Task: find which of 13 crystals of three elements has an elastic constant C44 of 37 GPa, within 4 GPa. The elastic constant C44 is calculated for one candidate at a time with BLYP in SIESTA. Earlier calculations give the volume per atom of each candidate:

| candidate | structure | volume per atom (Å³) |
|---|---|---|
| CaZrP2 | R-3m | 22.3 |
| NaTaO3 | cubic perovskite | 12.8 |
| ZrRuC | P-62m | 13.4 |
| Cs2IF | P4/mbm | 43.0 |
| TaAgO3 | cubic perovskite | 13.1 |
| PbTiO3 | cubic perovskite | 12.9 |
| CaZrSb2 | R-3m | 30.0 |
| BaTiO3 | cubic perovskite | 13.5 |
| Cs2HI | P4/mbm | 45.5 |
| KTaO3 | cubic perovskite | 13.4 |
| Mg3ZnN | Pm-3m | 16.1 |
| Al4AsP3 | R3m | 22.6 |
| CaTiO3 | cubic perovskite | 12.0 |

For crystals of three elements, the elastic constant C44 is mostly lower where the volume per atom is larger, according to earlier results. The next candidate is chosen on this basis.

Starting with CaZrP2, the result is 57 GPa. This is too high, so the next candidate has a larger volume per atom: Al4AsP3, with 22.6 Å³. It gives 42 GPa. To lower the result, CaZrSb2 is tried, with a larger volume per atom of 30.0 Å³. It gives 36 GPa. This is the crystal being looked for. The search ends after three runs.